Here we search for the pressure that brings the minimum direct gap of GeF4 (I-43m) to 5.94 eV, to within 0.04 eV. Each trial is a calculation with PBEsol in the unnamed code. Only 0, 0.3, 0.7, 1.5, 3, 5, 7.5 and 10 GPa are available as settings for the runs, and any answer must be chosen from among them.

At 0 GPa, the starting point of the search, the result is 6.06 eV.

Since the first run sat at the edge of the available settings and its value was too high, all remaining candidates lie on one side. Of these, 1.5 GPa comes next, and it gives 5.71 eV.

The last two runs define a straight line that crosses the target at around 0.51 GPa. At 0.7 GPa, the closest setting to that, the result is 5.85 eV.

Using a straight line through the last two points, we estimate that the target lies at about 0.19 GPa. The run at 0.3 GPa, the nearest available setting, yields 5.95 eV.

With 5.95 eV at 0.3 GPa, we have reached the target of 5.94 eV. The search took four runs.